Target: a band gap of 4.4 eV within 0.2 eV, among 8 crystals of space group P2_1/c. Each candidate was calculated individually with RPBE using VASP. Prior to these calculations, the crystal structures were relaxed with PBEsol. For all candidates, the mean atomic mass is already known and is given in the following table.

| candidate | mean atomic mass (u) |
|---|---|
| HfO2 | 70.16 |
| Ca2SiO4 | 24.61 |
| Ca2SnO4 | 37.55 |
| PdSeS | 72.48 |
| MgAlPO5 | 20.28 |
| MgInPO5 | 31.26 |
| PtI2 | 149.63 |
| YTaO4 | 55.64 |

For crystals of space group P2_1/c, earlier results indicate that the band gap tends to be smaller when the mean atomic mass is higher. This was used to select the next candidate.

The search starts with Ca2SiO4, which gives 5.2 eV. Too high. Moving to a higher mean atomic mass, the next candidate is Ca2SnO4 (37.55 u), which yields 2.7 eV. A straight line through the last two points reaches the target at a mean atomic mass of about 28.75 u. Among the candidates not yet calculated, MgInPO5 (31.26 u) is closest and yields 3.1 eV. The search ended without a match. From the results obtained and the selection rule, the target crystal is expected to have a mean atomic mass between 24.61 u and 31.26 u, but none of the untried candidates falls in this interval. The closest value was obtained for Ca2SiO4, at 5.2 eV.